Suppose we need a maximum zone-centre phonon frequency without LO shift of 186 cm⁻¹, within 10 cm⁻¹, and have 14 crystals that contain sulfur to choose from. Using PET-OMat-S in UPET, we calculate the maximum zone-centre phonon frequency without LO shift of one candidate after another. The table below lists the mean nearest-neighbour distance of every candidate, taken from earlier calculations.

\begin{tabular}{lrr}
\hline
candidate & structure & mean nearest-neighbour distance (Å) \\
\hline
Mg2ZnTe2S & P3m1 & 2.61 \\
Mg3Cd3SeS5 & P3m1 & 2.52 \\
Zn4HgS5 & R3m & 2.37 \\
MgPb4SeS4 & Cm & 2.82 \\
MgAl2Se2S2 & C2 & 2.35 \\
EuCdTeS & R3m & 2.92 \\
Cd4TeSe2S & P3m1 & 2.67 \\
Zn2Pb3Se2S3 & R3m & 2.63 \\
Mg2Cd2TeS3 & P3m1 & 2.56 \\
CrMoS6 & Fm-3m & 2.26 \\
FeS2 & Pa-3 & 2.21 \\
Cd3PbSe2S2 & Pm & 2.63 \\
Pb5Te4S & I4/mmm & 3.15 \\
Y2MgS4 & P-6m2 & 2.53 \\
\hline
\end{tabular}

In earlier results for crystals that contain sulfur, the maximum zone-centre phonon frequency without LO shift mostly falls as the mean nearest-neighbour distance rises, so a larger mean nearest-neighbour distance points to a lower maximum zone-centre phonon frequency without LO shift. This guides our choice.

Starting with Cd3PbSe2S2, we get a maximum zone-centre phonon frequency without LO shift of 263 cm⁻¹.

The result is above the target, so we move to a larger mean nearest-neighbour distance. The crystal MgPb4SeS4, at 2.82 Å, gives 231 cm⁻¹.

The last two results give a linear estimate of about 3.09 Å for the mean nearest-neighbour distance. Of the remaining crystals, Pb5Te4S, at 3.15 Å, is nearest, and it gives 185 cm⁻¹.

This crystal meets the target within the tolerance, and the search ends after three runs.